## Selecting one of the single layers that contain sulfur by its electron affinity

In this exercise, the electron affinity of 10 single layers that contain sulfur is calculated candidate by candidate with rVV10 in Quantum ESPRESSO 7.5, until one is found at 5.01 eV within 0.08 eV. The band gap of each candidate is known from earlier calculations and is listed in the following table.

| candidate | band gap (eV) |
|---|---|
| Bi2S3 | 1.092 |
| SnS | 1.499 |
| GeS | 1.749 |
| PtGeSe2S2 | 1.101 |
| PdS2 | 1.163 |
| InS | 1.554 |
| Ge2SeS | 1.424 |
| MoS2 | 1.604 |
| Sb2S3 | 0.755 |
| GeSnBi4S8 | 0.703 |

Earlier results for single layers that contain sulfur show that those with a larger band gap mostly have a smaller electron affinity. This guides the choice of the next candidate. The first candidate is SnS. Its electron affinity comes out as 3.30 eV. As the result is too low, we proceed to Sb2S3, whose band gap of 0.755 eV is smaller. The calculation gives 5.36 eV. The value lies above the target, which points to a crystal with a larger band gap. For Bi2S3, with 1.092 eV, the result is 5.52 eV. The rule of thumb fails for Bi2S3, whose result lies further from the target. Other factors besides the band gap must play a part. We continue the search. As the result is too high, we proceed to PdS2, whose band gap of 1.163 eV is larger. The calculation gives 4.55 eV. From a linear estimate based on the last two results, the target should lie at a band gap of about 1.129 eV. The nearest candidate left is PtGeSe2S2 (1.101 eV), which gives 4.99 eV. The value is within the tolerance of the target, and this crystal is the one sought.